**Control of strain normal to the plane in TiPtGe (half-Heusler) by biaxial strain in the (110) plane**

The aim is to find the biaxial strain in the (110) plane that brings the strain normal to the plane of TiPtGe (half-Heusler) to -1.34 % with a tolerance of 0.30 %. Calculations are carried out at the PET-MAD-S 1.6 level in UPET 0.3.1. No settings other than -3, -1.5, +1.5 and +3 % were included in the calculations.

The first calculation, at -3 %, gives 2.53 %. The result to date is too high. It is established that a crystal that is stretched in a plane usually gets thinner across it, so the search continues with +1.5 %, for which a value of -1.28 % is obtained. This value meets the target within the tolerance, and no further calculations are required.